**Pressure as a means of setting the lattice parameter c of Al3InAs2P2 (Pmm2)**

Calculations with r2SCAN in GPAW are used to locate the pressure at which the lattice parameter c of Al3InAs2P2 (Pmm2) reaches 11.332 Å to within 0.004 Å. Runs are limited to 0, 0.5, 1 and 1.5 GPa, and no intermediate settings are available.

The first run, at 0 GPa, gives 11.379 Å. Physically, pressure usually shortens the lattice parameters. As the value so far is too high, the next run was made with 1 GPa, which yields 11.330 Å. With this, the target of 11.332 Å is met within the tolerance, and the search stops here.